## Results of the maximum zone-centre phonon frequency without LO shift search over crystals that contain lithium

Here is the search for a maximum zone-centre phonon frequency without LO shift of 323.12 cm⁻¹, within 9.00 cm⁻¹, among 11 crystals that contain lithium. Each candidate was calculated in turn with PBE in CP2K.

Each candidate's mean atomic mass was known in advance:

| candidate | structure | mean atomic mass (u) |
|---|---|---|
| LiCd2Ru | Heusler | 83.21 |
| Li2Pd | P6/mmm | 40.10 |
| LiInTe2 | R3m | 94.24 |
| LiCuHBr | R3m | 37.85 |
| Li2SnPb | Heusler | 84.95 |
| Li2Ag | P6/mmm | 40.58 |
| LiPSe2 | Cm | 48.96 |
| LiCd2P2 | I4/mmm | 58.74 |
| LiPd | CsCl type | 56.68 |
| CaLiGaAs2 | P3m1 | 53.32 |
| Li3Bi | Fm-3m | 57.45 |

For crystals that contain lithium, previous results suggest that the mean atomic mass and the maximum zone-centre phonon frequency without LO shift mostly move in opposite directions. Candidates with a higher mean atomic mass should therefore have a lower maximum zone-centre phonon frequency without LO shift, and I chose on that basis. The first candidate was LiCd2P2, and its maximum zone-centre phonon frequency without LO shift came out as 226.08 cm⁻¹. Too low, so I picked CaLiGaAs2, whose mean atomic mass of 53.32 u is lower. Its result was 370.49 cm⁻¹. A straight line through the last two results puts the target at a mean atomic mass of about 55.10 u. Of the candidates left, LiPd comes nearest (56.68 u), and it gave 364.89 cm⁻¹. That is too high, so the next candidate needed a higher mean atomic mass: Li3Bi, with 57.45 u. It gave 317.33 cm⁻¹. That matches the target of 323.12 cm⁻¹, so the search among the crystals ended here after four runs.